Which of these 10 crystals that contain magnesium reaches a shear modulus of 21.54 GPa, within 3.00 GPa? We find out by running PBEsol in VASP on one candidate after another.

Earlier calculations give us the formation energy of every candidate, listed below.

| candidate | structure | formation energy (eV/atom) |
|---|---|---|
| Mg2Ge2SbAs2P | C2 | −0.1859 |
| Mg2NiO3 | Immm | −2.1131 |
| MgHgTeSe | Pmm2 | −0.5699 |
| CaMgSi | P4/nmm | −0.4339 |
| MgSc2S4 | spinel | −1.8201 |
| MgAl4HgO8 | F-43m | −2.6607 |
| Mg2ZnCdO4 | R-3m | −1.9946 |
| Mg3Ag2Se4 | P-43m | −0.7686 |
| MgZn2AsP | P3m1 | −0.3415 |
| MgSiS3 | Cc | −0.9121 |

Among crystals that contain magnesium, a higher formation energy mostly goes with a lower shear modulus, according to earlier results. That helps us pick the next candidate.

The first candidate is CaMgSi, and its shear modulus comes out as 36.85 GPa. The value is too high. Going to a higher formation energy, the next candidate is Mg2Ge2SbAs2P at −0.1859 eV/atom, giving 23.40 GPa. This crystal meets the target, and we stop after two runs.